This workflow looks for the biaxial strain in the (001) plane that brings the Fermi velocity of Hf2Au (I4/mmm) to 4.36 ×10⁵ m/s, with a tolerance of 0.05 ×10⁵ m/s. The calculations use LDA in Elk. The crystal structures used here were relaxed beforehand with PBEsol. Runs are available only at the following settings: 0, +0.8, +1.6 and +2.4 %.

Starting at +1.6 %, the calculation returns 4.51 ×10⁵ m/s. The result lies above the target. With only one run, the direction is not yet known, so the next run is placed at 0 %. It gives 4.91 ×10⁵ m/s. From the last two runs, a linear estimate puts the target at about +2.20 %. The run is made at +2.4 %, the nearest available setting, and gives 4.27 ×10⁵ m/s. The target of 4.36 ×10⁵ m/s lies between the results for +1.6 % and +2.4 %, which are neighbouring settings, but neither result is within the tolerance. The closest is +2.4 %, with 4.27 ×10⁵ m/s. A straight line between the two results reaches the target at about +2.10 %.